Here we go through 15 crystals of space group P4mm, calculating the shear modulus of one at a time with PET-OMat-S in UPET 0.3.1, until one reaches 25.28 GPa within 5.00 GPa.

Here are the volumes per atom of the candidates, from calculations done before.

| candidate | volume per atom (Å³) |
|---|---|
| Cd3CoAgPt3 | 17.064 |
| Al3NiRhRu | 13.065 |
| TaAlNiRu | 14.227 |
| Al3FeNi3Cu | 11.715 |
| ReMoO6 | 13.884 |
| CsRbICl | 50.675 |
| TaNi2Si | 12.836 |
| La2AlCo2As | 21.279 |
| Cr2WMoN2 | 10.682 |
| AlCoCu2 | 11.909 |
| Ca2Hg2SbAs | 31.508 |
| TiTaAlW | 16.628 |
| Nb2CrWN2 | 12.047 |
| Fe7CoNi5Pt | 11.453 |
| Hf2Ge2PI | 20.079 |

For crystals of space group P4mm, earlier results suggest that as the volume per atom rises, the shear modulus tends to fall. That helps in choosing which candidate to try.

We start with Fe7CoNi5Pt, which gives 90.59 GPa. We need a lower value, so we choose La2AlCo2As with its larger volume per atom of 21.279 Å³. It gives 24.17 GPa. The search ends here, since this crystal is the one sought.